Searching crystals of space group I4/mmm for a given elastic constant C13

Which of these 8 crystals of space group I4/mmm has an elastic constant C13 of 110 GPa, within 2 GPa? We find out by calculating elastic constant C13 for one candidate after another with PBEsol in the unnamed plane-wave code. Here is the formation energy of each candidate, from earlier calculations:

```
candidate  formation energy (eV/atom)
ZrV2C3                         -0.474
ThRu2Si2                       -0.961
VCo2Si2                        -0.399
ZrCr2N3                        -0.900
TaMo2                          -0.171
CuPdSn                         -0.295
Ta2AgRu                         0.073
HfTi2C3                        -0.898
```

For crystals of space group I4/mmm, a higher formation energy has mostly gone with a higher elastic constant C13 in earlier results, so that's a useful guide here.

The first candidate is Ta2AgRu, which gives 177 GPa. The value being too high, the search turns to HfTi2C3, which has a lower formation energy (-0.898 eV/atom). Its calculated value is 110 GPa. That's within the tolerance of the target, so we have found our crystal.